A target mean nearest-neighbour distance among crystals of space group P4mm

This section looks for a crystal among 9 crystals of space group P4mm whose mean nearest-neighbour distance is 2.93 Å, within 0.04 Å. Candidates are calculated one after another with PBE in GPAW.

The following table lists the known mean atomic mass of each candidate.

| candidate | mean atomic mass (u) |
|---|---|
| CaTi2PbO6 | 43.90 |
| Zn3Pb3Se4S2 | 99.81 |
| InCu4Au3Sn4 | 119.56 |
| NbCoMo2O10 | 35.98 |
| Zr2Ge2PCl | 65.69 |
| CaTiS3 | 36.83 |
| SrZrO3 | 45.37 |
| CsRbClF | 68.21 |
| Sn3Sb5 | 120.62 |

For crystals of space group P4mm, earlier results suggest that the mean nearest-neighbour distance is mostly larger where the mean atomic mass is higher. Candidates are chosen with this in mind.

A first calculation for Zn3Pb3Se4S2 yields a mean nearest-neighbour distance of 2.56 Å. That is too low, so a crystal with a higher mean atomic mass comes next: Sn3Sb5, with 120.62 u. It gives 2.92 Å. The search ends here, since this crystal meets the target of 2.93 Å.